Volume per atom of Ti2C (R-3m) as a function of biaxial strain in the (10-10) plane

The target is a volume per atom of 12.939 Å³ for Ti2C (R-3m), within 0.020 Å³. To find the biaxial strain in the (10-10) plane that gives it, runs with MACE-MPA-0 in MACE 0.3.16 were made. Only the following settings are available for the runs: -1.5, -1, -0.5 and 0 %.

The first run, at -1.5 %, gives 12.881 Å³. So far the value is too low. Since stretching a crystal usually gives it more volume, the next setting lies on the side that corrects this, and -0.5 % gives 13.066 Å³.

Drawing a straight line through the last two results puts the target near -1.19 %, so the next run is at -1 %. It gives 12.973 Å³. Neither -1.5 % nor -1 % comes within the tolerance, although their results enclose 12.939 Å³ and no setting lies between them. Of the two, -1 % is closer, with 12.973 Å³. Interpolating linearly gives about -1.18 % as the point where 12.939 Å³ would be reached.